## Strain along [010] under uniaxial stress and the volume per atom of WSnS4 (Imma)

This part of the data set records a search for the strain along [010] under uniaxial stress that brings the volume per atom of WSnS4 (Imma) to 22.96 Å³, to within 0.01 Å³, using calculations with r2SCAN in the unnamed plane-wave code. Runs can be carried out at -0.5, 0, +0.5 and +1 % and at no other settings.

Starting at 0 %, the value obtained is 22.89 Å³.

The result up to here was too low. Given that stretching a crystal usually gives it more volume, the appropriate next setting was +0.5 %, and it gave 22.96 Å³. The result falls within the tolerance around the target 22.96 Å³, which ended the search after two runs.